### A target effective electron mass among crystals that contain sulfur

Among 11 crystals that contain sulfur, we look for one with an effective electron mass of 0.38 mₑ ± 0.02 mₑ. Candidates are calculated one by one with r2SCAN in VASP 6.6.1. From earlier calculations, the candidates have the following minimum direct gaps:

| candidate | minimum direct gap (eV) |
|---|---|
| SnS2O6 (Pa-3) | 3.01 |
| SrCa2S3 (P-3m1) | 3.51 |
| CsLiSO (P3m1) | 1.27 |
| MgCdHg2S4 (Pmm2) | 1.05 |
| SnPb4Te3S2 (R-3m) | 0.58 |
| AlGaS2 (I4/mcm) | 0.52 |
| ZnAg2HgAs2S6 (P1) | 1.85 |
| GaAuS2 (R-3m) | 1.78 |
| CaAg2S2 (P-3m1) | 1.26 |
| Zn4Hg2SeS5 (P3m1) | 0.37 |
| Zn4CdS5 (R3m) | 2.12 |

For crystals that contain sulfur, a larger minimum direct gap has mostly gone with a larger effective electron mass in earlier results, and the choice follows this.

1. The first candidate is MgCdHg2S4. Its effective electron mass comes out as 0.13 mₑ.
2. The result is below the target. A larger minimum direct gap is needed, so Zn4CdS5 (2.12 eV) comes next and gives 0.19 mₑ.
3. The value falls short of the target, so the choice moves to a larger minimum direct gap. SnS2O6 (3.01 eV) gives 0.38 mₑ.

The search is over: this is the crystal sought. Total: three runs.